**Finding the biaxial strain in the (11-20) plane that gives GaInAsN (P3m1) a chosen volume per atom**

We want to find the biaxial strain in the (11-20) plane at which GaInAsN (P3m1) has a volume per atom of 19.482 Å³, with a tolerance of 0.020 Å³. To do this, we run PBEsol calculations in SIESTA 5.4.2 at several settings. Runs were not possible at arbitrary settings. We could use -1, -0.5, 0, +0.5 and +1 % and no others.

A first run at −0.5 % returns 19.157 Å³. The result so far is too low. Since stretching a crystal usually gives it more volume, the next setting should lie on the side that corrects this, so we ran 0 %, which gave 19.270 Å³. A straight line through the last two runs reaches the target at about +0.94 %. The nearest available setting is +1 %, which gives 19.488 Å³. This meets the target within the tolerance, and the search stops here. All together, three runs were made.